Setting the in-plane stress of La5YO9 (P3m1) by adjusting the biaxial strain in the (0001) plane

At which biaxial strain in the (0001) plane does the in-plane stress of La5YO9 (P3m1) reach 2.35 GPa, within 0.50 GPa? Calculations with PBE in VASP 6.6.1 answer this. The available settings are -2.4, -1.2, +1.2 and +2.4 %, and no other values can be run.

The search begins with a run at +2.4 %, which gives 4.92 GPa.

The value so far is too high. Since more stretching needs more tensile stress, the next setting to try is -1.2 %, which gives -2.83 GPa.

A straight line through the last two runs reaches the target at about +1.2 %. The nearest available setting is +1.2 %, which gives 2.62 GPa.

Since this value lies within the tolerance, no further run is needed.